Finding the pressure that gives Si3Ge2SnC2 (Amm2) a chosen density

Here the pressure serves as the setting to be tuned. The goal is a density of 4.84 g/cm³ for Si3Ge2SnC2 (Amm2), within 0.01 g/cm³, as calculated with SCAN in VASP. Each calculation must use one of the settings 0, 1.5, 3 and 6 GPa. Settings outside this list are not available.

A first calculation is made at 0 GPa. It yields 4.72 g/cm³.

The last result was too low. The correction follows from the fact that pressure raises the density. The next run was made at 3 GPa. This gave 4.84 g/cm³.

This result lies within the tolerance, so the search ends here.